# The ionisation energy of CaCl2 (single layer) as a function of biaxial strain in its plane, with a search for a target value

I look for the biaxial strain in its plane at which the ionisation energy of CaCl2 (single layer) comes to 8.631 eV, within 0.010 eV, using r2SCAN in VASP. Only the settings -1.2, 0, +1.2 and +2.4 % can be calculated here.

Starting at 0 %, I get 8.573 eV. As the value is too low and one run leaves the direction open, my second run is at +1.2 %, with 8.507 eV. Drawing a straight line through the last two results, I expect the target at about -1.1 %. At -1.2 %, the nearest setting, I get 8.637 eV. That is close enough to the target of 8.631 eV, and the search ends here.

Here is the complete set of runs, in the sequence in which I performed them.

<table>
<tr><th>strain (%)</th><th>ionisation energy (eV)</th></tr>
<tr><td>0</td><td>8.573</td></tr>
<tr><td>1.2</td><td>8.507</td></tr>
<tr><td>-1.2</td><td>8.637</td></tr>
</table>